Runs with r2SCAN+rVV10 in the unnamed plane-wave code were made to find the share of Zn replaced by Al at which ZnO (wurtzite) had a lattice parameter a of 3.2217 Å, within 0.0005 Å. Runs were possible only at the following settings: 0, 4.17, 6.25 and 12.5 %.

The first run, at 0 %, gave 3.2254 Å. A value that was too high came from the first run, which had used the setting at the end of the range. The search therefore continued with 6.25 % on the only side left, and this run gave 3.2196 Å. Following a straight line through the last two points, the target was expected at about 4.0 %. The next run, at 4.17 %, gave 3.2220 Å. The result lay close enough to the target of 3.2217 Å, so the search stopped here.